**Exercise: finding a wanted electron affinity among films that contain antimony**

The task is to find, among 11 films that contain antimony, a crystal with an electron affinity of 4.03 eV, within 0.03 eV. The electron affinity is computed for one candidate after another, using PBE in VASP. Before starting, we collect the band gap of each candidate. These results come from earlier calculations and appear in the table below.

```
candidate            crystal structure                    film  band gap (eV)
AlGaIn3Sb3N2(010)                   Cm                   8.0 Å          0.356
Al4Ga6Sb5As5(11-20)                  –  9 Å, As at the surface          0.717
GaIn3Sb4(010)                       Cm                  11.5 Å          0.487
BiSbTe2Se(010)                      Cm                   4.2 Å          1.473
AlIn4SbP4(010)                      Cm                   8.4 Å          1.265
In3Sb2As(100)                     Imm2                   6.9 Å          0.393
Ga3SbAs2(010)                     Imm2                  12.5 Å          0.543
Ga4SbAs2P(010)                      Cm                   4.1 Å          1.445
GaInSb2(11-20)                    P3m1                   6.8 Å          0.562
GaBSb2(11-20)                      R3m                   8.1 Å          0.298
CaMg2Sb2(0001)                   P-3m1                  22.7 Å          1.063
```

Earlier results give us a guide for films that contain antimony. In them, the band gap and the electron affinity mostly move in opposite directions. So a larger band gap points to a smaller electron affinity.

First we take Ga4SbAs2P(010). Its electron affinity is 3.75 eV.

Too low. Next comes CaMg2Sb2(0001), with a smaller band gap of 1.063 eV. It yields 2.84 eV.

With CaMg2Sb2(0001), the search took a step backwards. The band gap is evidently not the only influence. We keep searching. We are below the target. We therefore move to a smaller band gap. The candidate GaBSb2(11-20) has 0.298 eV and gives 4.31 eV.

The linear estimate gives a band gap of 0.444 eV. The best match left is GaIn3Sb4(010), at 0.487 eV. The calculation gives 4.04 eV.

The result agrees with the target 4.03 eV within the tolerance. The search ends with this crystal after four runs.